The target is a Young's modulus of 40 GPa, within 10 GPa. The candidates are 13 crystals of four elements. Each is calculated in turn with PET-OMAD-S in UPET.

Each candidate's volume per atom was calculated before. The values are listed here.

| candidate | structure | volume per atom (Å³) |
|---|---|---|
| ZnCu2GeSe4 | I-42m | 21.380 |
| CdSnBiP | R3m | 30.631 |
| LaYRu6B4 | P6/mmm | 13.095 |
| CuPd5As2P2 | Fmm2 | 17.390 |
| Y9ScIn2N12 | C2/m | 13.716 |
| CdSn2Se2S | P3m1 | 24.031 |
| Cd3HgTe3S | Pm | 31.791 |
| VW2MoSi8 | P-1 | 13.144 |
| TiNbCN | P4/mmm | 10.233 |
| Ga2InBiAs2 | P3m1 | 27.412 |
| In2BAsP2 | Imm2 | 20.754 |
| Mg3Zn4Se5S2 | R3m | 22.921 |
| AlInB2N4 | R3m | 9.229 |

Among crystals of four elements, a larger volume per atom mostly goes with a lower Young's modulus. Earlier results show this. We use it to pick the next candidate.

First candidate: CuPd5As2P2, with a Young's modulus of 58 GPa.

The value is too high. We choose In2BAsP2, whose volume per atom is larger, at 20.754 Å³. It returns 106 GPa.

In2BAsP2 breaks the rule of thumb. Its result moved away from the target. The volume per atom does not settle the matter alone. We keep searching. Since the result is too high, CdSn2Se2S is chosen next for its larger volume per atom of 24.031 Å³. The result is 56 GPa.

This is too high. So a crystal with a larger volume per atom comes next. That is Ga2InBiAs2, with a volume per atom of 27.412 Å³. It gives 61 GPa.

This result of Ga2InBiAs2 runs against the guide. So the volume per atom is not the only thing that counts. We go on with the search. Next, because the value is too high, comes CdSnBiP, whose volume per atom of 30.631 Å³ is larger. Its result is 34 GPa.

That is the crystal we wanted. The search took five runs.